Calculations with r2SCAN+D3(BJ) in the unnamed code, done one candidate at a time, were used to find which of 10 films that contain aluminium has a minimum direct gap of 6.050 eV, within 0.070 eV. For reference, here is the mean nearest-neighbour distance of every candidate, taken from earlier calculations:

```
candidate         crystal structure                     film  mean nearest-neighbour distance (Å)
Al2GaInN4(100)                  I-4                   11.3 Å                                1.880
Al2GaAsP2(010)                 Imm2                    9.8 Å                                2.354
GaAlP2(110)                   I-42d                    7.7 Å                                2.325
AlGa2N3(110)                      –  10 Å, Al at the surface                                1.872
ZnAlInO4(11-20)                 R3m                    6.6 Å                                1.894
AlCuO2(10-10)              P6_3/mmc                   12.3 Å                                1.850
Al2SbP(11-20)                   R3m                   14.4 Å                                2.424
AlN(11-20)                 P6_3/mmc                    8.3 Å                                1.879
Al2O3(10-11)                   R-3c                    6.0 Å                                1.803
Al2InAsN2(11-20)               P3m1                    5.2 Å                                1.978
```

For films that contain aluminium, previous results show a trend: larger mean nearest-neighbour distance, mostly smaller minimum direct gap. The choice of candidates follows it.

I started with AlGa2N3(110). Result: 2.359 eV. That is below target. Next is Al2O3(10-11), with a smaller mean nearest-neighbour distance of 1.803 Å. Result: 6.070 eV. That is close enough to 6.050 eV to be within the tolerance, so this crystal is the one sought.